For SiC (wurtzite), we look for the pressure that brings the band gap to 3.241 eV, allowing a tolerance of 0.006 eV. Each run is an mBJ calculation in VASP. All structures had first been relaxed with PBEsol, and the calculations were then done on those structures. Keep in mind that runs are possible at 0, 5, 10, 15 and 20 GPa and at no other settings.

We begin at 0 GPa, which gives 3.329 eV. Too high at the first, end-of-range setting. That leaves settings on one side only. The next, 10 GPa, gives 3.268 eV. Fitting a straight line to the last two points, we expect the target at roughly 14.4 GPa. The closest available choice, 15 GPa, yields 3.240 eV. This value is close enough to the target, so the search is finished.